Using GPAW with PBE, we vary the share of Cl replaced by Te for CsK5Cl6 (C2/m) until its distance to the site's neighbours comes to 3.2079 Å, within 0.0200 Å. We can run the calculation at 0, 5.56, 8.33 and 16.67 %, but not at any other setting.

The search begins at 8.33 %, which gives 3.4609 Å. This is too high, and one run does not show which way to go. A second run at 5.56 % gives 3.4277 Å. Going further in the same direction, the run at 0 % gives 3.2081 Å. The result is close enough to 3.2079 Å, and no further runs are needed.